For Al2O3 (R-3), the question was at which biaxial strain in the (0001) plane its minimum direct gap would equal 5.93 eV, within 0.03 eV. It was answered with PBE calculations run in CP2K. Before these calculations, all structures were relaxed with PBEsol. No runs were possible at settings other than -0.8, 0, +0.8 and +1.6 %.

At 0 %, the first result was 5.79 eV.

Since the result was too low and a single run did not show the direction, +0.8 % was tried next. The value there was 5.60 eV.

A straight line through the last two runs reached the target at about -0.59 %. The nearest available setting was -0.8 %, which gave 5.93 eV.

This met the target within the tolerance. In all, three runs were made.

The runs described above are collected in the table below, in the order in which they were performed.

| strain (%) | minimum direct gap (eV) |
|---|---|
| 0 | 5.79 |
| 0.8 | 5.60 |
| -0.8 | 5.93 |